## Finding the pressure that gives TiIr (CsCl type) the refractive index at 589 nm we want

We now use VASP and v2-sregTM to find out at what pressure the refractive index at 589 nm of TiIr (CsCl type) comes to 3.78, allowing a tolerance of 0.01. The crystal structures used here had already been relaxed with r2SCAN, which is a different method. You cannot pick any setting you like, though. A run can be carried out at 0, 4, 8 and 12 GPa only.

At 0 GPa, the first run comes out at 3.87.

Our first run sat at one end of the range of settings, and the value it gave was too high. The only way forward is towards the other end, so we try 4 GPa next and obtain 3.79. That is close enough to the target of 3.78, and we can stop.